# LiAg7 (Fm-3m): adjusting strain along [110] under uniaxial stress to reach a given volume per atom

For LiAg7 (Fm-3m) I look for the strain along [110] under uniaxial stress that brings the volume per atom to 15.690 Å³ within 0.008 Å³. The runs are LDA calculations done in the unnamed code. The available settings are limited to -1.6, -0.8, 0, +0.8 and +1.6 %. No other settings can be run.

At 0 % the result is 15.736 Å³. With the value too high at this point, I use the fact that stretching a crystal usually gives it more volume. Accordingly I run −1.6 % next, which gives 15.654 Å³. A straight line through the last two runs reaches the target at about −0.90 %. The nearest setting available is −0.8 %, which gives 15.694 Å³. With this value inside the tolerance, the search is complete after three runs.